Here we search for the biaxial strain in the (0001) plane that gives LuF3 (P-3m1) a birefringence of -0.0135, within 0.0008. Each run is a calculation with PBE in VASP. Only the settings -1.2, 0, +1.2 and +2.4 % can be used for the runs, so we have to pick from this list.

At 0 %, the first calculation gives -0.0033. Since the value is too high and we do not yet know which way to go, we add a run at +1.2 %, which gives -0.0098. If we draw a straight line through the last two results, it hits the target at about +1.9 %. We run the nearest available setting, +2.4 %, and get -0.0131. We have hit the target of -0.0135 closely enough, so no more runs are needed. In total the search took three runs.